**Strain along [001] under uniaxial stress needed for a given density in LiLu2Pt (Heusler)**

This entry records a search for the strain along [001] under uniaxial stress at which LiLu2Pt (Heusler) attains a density of 11.672 g/cm³ to within 0.007 g/cm³, using PBEsol in GPAW 26.7.0. For this question the available runs cover -0.8, 0, +0.8 and +1.6 % only.

The search begins at +0.8 %, where the result is 11.617 g/cm³. The value so far is too low, and since stretching a crystal usually lowers its density, the next setting to try is -0.8 %, which gives 11.690 g/cm³. The results at -0.8 % and +0.8 % enclose the target. The run at 0 %, which lies between them, comes out at 11.653 g/cm³. No available setting reaches the target of 11.672 g/cm³ within the tolerance. It falls between the results of the neighbours -0.8 % and 0 %, of which -0.8 %, with 11.690 g/cm³, is the closer. Joining the two results with a straight line puts the target at approximately -0.41 %.